Which share of S replaced by Se gives TiS (NiAs type) a lattice parameter a of 3.2765 Å? We accept results within 0.0007 Å. The calculations use the unnamed code with r2SCAN. Only a fixed set of settings can be used. These are 0, 4.17, 6.25 and 12.5 %.

We start at 4.17 %. The result is 3.2752 Å. This lies below the target. A second run at 0 % shows the direction. It gives 3.2677 Å.

We moved the wrong way. At 12.5 %, on the other side, we get 3.2928 Å. The target lies between the results at 4.17 % and 12.5 %. So we try 6.25 %, which lies between them. It gives 3.2789 Å. So none of the available settings works. The results for the neighbours 4.17 % and 6.25 % enclose 3.2765 Å, yet both lie outside the tolerance. The nearer one is 4.17 %, with 3.2752 Å. A straight line through both results reaches 3.2765 Å near 4.9 %.